Locating the biaxial strain in the (100) plane at which Zn2CdS3 (Imm2) reached the desired density

We sought the biaxial strain in the (100) plane at which Zn2CdS3 (Imm2) had a density of 4.41 g/cm³, within 0.01 g/cm³, and answered the question with Stillinger-Weber in LAMMPS. No settings other than -0.5, 0, +0.5 and +1 % could be used for the runs.

The first run, at +0.5 %, gave 4.37 g/cm³. The current result was too low. As stretching a crystal usually lowers its density, the setting was moved to 0 %, where the value came out at 4.40 g/cm³. This lay within the tolerance of the target, and the search ended there after two runs.